Among 11 crystals of four elements, one is sought whose maximum zone-centre phonon frequency without LO shift is 721.54 cm⁻¹, within 20.00 cm⁻¹. Each candidate is calculated in turn, using MACE-MPA-0 in MACE.

The table below lists the mean nearest-neighbour distance of each candidate. These values come from earlier calculations.

```
candidate    structure  mean nearest-neighbour distance (Å)
YSc3AlN5          I4mm                                 2.14
Nb2Cr2CN        P2_1/m                                 2.03
TiAg2PbO4        I-4m2                                 2.15
Ba2H3Se6N        P-62m                                 1.94
Sr2HfPbO6         Amm2                                 2.18
Ti3Co2NiSi3       Amm2                                 2.42
KLi4Ag3S4        P-43m                                 2.63
Ti2AlAuO6         Pmm2                                 1.84
Mg2Zn2HgO5         R3m                                 2.02
LaTaCd2N4        I-4m2                                 2.21
Sr2ScTaO6         Amm2                                 2.13
```

Earlier work on crystals of four elements gives a rule. A larger mean nearest-neighbour distance mostly means a lower maximum zone-centre phonon frequency without LO shift. The search follows this rule. The first candidate is Sr2ScTaO6. Its maximum zone-centre phonon frequency without LO shift comes out as 786.23 cm⁻¹. The value is too high. So the search moves to a larger mean nearest-neighbour distance. The next candidate is TiAg2PbO4 (2.15 Å), which gives 555.12 cm⁻¹. This is too low. So the next candidate should have a smaller mean nearest-neighbour distance. It is YSc3AlN5, with a mean nearest-neighbour distance of 2.14 Å. It gives 735.08 cm⁻¹. That matches the target. No further crystal needs to be checked.